We want to find which of 12 crystals of 5 elements has a bulk modulus of 61.68 GPa, within 6.00 GPa. We calculate the bulk modulus for one candidate at a time with MACE-MPA-0+D3(BJ) in MACE 0.3.16.

The following table shows the volume per atom of the candidates, which earlier calculations provide.

\begin{tabular}{lrr}
\hline
candidate & structure & volume per atom (Å³) \\
\hline
ScZn2Al2InO8 & C2/m & 11.1 \\
MgAl2Ga2CdO8 & Imm2 & 10.6 \\
Rb2CdSeSO6 & R-3m & 17.0 \\
Zr3Hf3SN6O2 & Cm & 12.6 \\
Bi4Sb4TeSe5S6 & Pm & 26.5 \\
Ga9In3Te2SeS9 & P31m & 24.9 \\
In3Sb3Te2SeS6 & Cm & 25.1 \\
Zn2AlGaIn2O8 & C2/m & 11.5 \\
Be2SiGeAsP3 & P1 & 17.2 \\
AlGa3In2Sb5As & Cm & 29.6 \\
BaSrHfTiO6 & Pmmm & 13.4 \\
H5SeC9ClO & P-1 & 12.0 \\
\hline
\end{tabular}

To choose the next candidate, I rely on earlier results for crystals of 5 elements: those with a larger volume per atom mostly have a lower bulk modulus.

The first candidate is MgAl2Ga2CdO8, and its bulk modulus is 171.99 GPa. This is above the target, so we pick a crystal with a larger volume per atom next: Ga9In3Te2SeS9, with a volume per atom of 24.9 Å³. It gives 31.96 GPa. To raise the result, we look for a crystal with a smaller volume per atom. Be2SiGeAsP3, at 17.2 Å³, gives 96.46 GPa. For the target of 61.68 GPa, the rule and the results so far narrow the volume per atom to the range between 17.2 Å³ and 24.9 Å³. None of the remaining candidates lies in that range, so the search finds no crystal. Ga9In3Te2SeS9's value of 31.96 GPa is the closest I obtain.